Among 10 crystals of space group I4_1/amd, one with an effective hole mass of 0.940 mₑ within 0.080 mₑ is sought. PBEsol calculations in the unnamed plane-wave code, one candidate at a time.

Each candidate's band gap is already known from earlier calculations:

```
candidate  band gap (eV)
LuAgS2              0.61
TiSiS4              0.83
CaAg2O2             1.39
HfSiS4              1.57
BaAg2O2             1.88
NaBiS2              0.77
SrAg2O2             1.51
ZnCr2O4             1.23
BSbO4               1.54
HfGeO4              4.18
```

Among crystals of space group I4_1/amd, those with a larger band gap have mostly had a larger effective hole mass in earlier results, which guides the search.

LuAgS2 first. Its effective hole mass comes out as 0.451 mₑ. Below the target, so a larger band gap is tried next. ZnCr2O4, at 1.23 eV, gives 2.307 mₑ. A straight line through the last two results puts the target at a band gap of about 0.77 eV. Nearest among those left is NaBiS2 (0.77 eV), giving 0.130 mₑ. By a straight line through the last two results, the target lies near a band gap of 0.94 eV. TiSiS4, at 0.83 eV, comes nearest and gives 0.980 mₑ. This crystal is the one looked for, and the search ends here.